At which share of Ti replaced by Hf does the density of Ti3NiSi4 (Pm) reach 8.9 g/cm³, within 0.2 g/cm³? Calculations with PET-OMat-S in UPET 0.3.1 answer this. Calculations can be done at 0, 33.3, 66.7 and 100 % and at no other setting.

The search begins at 0 %, with a result of 4.6 g/cm³. A value that is too low at the outermost setting leaves a single direction open. The search therefore continues with 33.3 % and obtains 6.0 g/cm³. The direction was right, but the step was too short. A run further on, at 66.7 %, gives 7.6 g/cm³. A linear estimate from the last two runs puts the target at about 94 %. The nearest available setting, 100 %, gives 9.0 g/cm³. This is within the tolerance, and the search ends.